Searching among crystals of space group R3 that contain oxygen for a wanted minimum direct gap

Which of 11 crystals of space group R3 that contain oxygen has a minimum direct gap of 4.32 eV, within 0.10 eV? To find out, I calculated the minimum direct gap for one candidate at a time. I used r2SCAN in VASP. A relaxation with PBEsol was done first. The calculations here use the resulting structures.

The mean atomic mass does not need to be calculated. The table lists it for every candidate.

\begin{tabular}{lr}
\hline
candidate & mean atomic mass (u) \\
\hline
ScGa3O6 & 35 \\
Mg2SiSnO6 & 29 \\
ScAl2InO6 & 31 \\
Sc3GaO6 & 30 \\
ScIn3O6 & 49 \\
SrCdSn2O6 & 53 \\
ZnGeSn2O6 & 47 \\
ScAl2BiO6 & 40 \\
ZnCdSn2O6 & 51 \\
LuAl3O6 & 35 \\
Sc2AlBiO6 & 42 \\
\hline
\end{tabular}

Among crystals of space group R3 that contain oxygen, a higher mean atomic mass mostly goes with a smaller minimum direct gap. This is known from earlier results. It helps us choose the next candidate.

The first candidate is Sc2AlBiO6. Its minimum direct gap comes out as 2.93 eV.

This is too low. The next choice is Sc3GaO6, which has a lower mean atomic mass of 30 u. Its result is 5.03 eV.

The last result is above the target. So I looked for a higher mean atomic mass. ScGa3O6 has a mean atomic mass of 35 u and gives 4.06 eV.

The value lies below the target. A crystal with a lower mean atomic mass is therefore next. This is ScAl2InO6, at 31 u. The result is 4.22 eV.

The target of 4.32 eV is met within the tolerance. The search over crystals took four runs.